This section determines, by PBE+D3(BJ) calculations in ABINIT 10.8.3, the strain along [11-20] under uniaxial stress for which the band gap of Se (P3_221) is 0.464 eV, within 0.004 eV. The admissible settings for a run are limited to -0.8, 0, +0.8 and +1.6 %.

The initial run is made at -0.8 % and gives 0.441 eV.

The value from the first run was too low, and that run already used an extreme setting. So the search can only go one way. 0 % comes next and gives 0.465 eV.

As this is within the tolerance of the target value, no further runs were made. The search required two runs.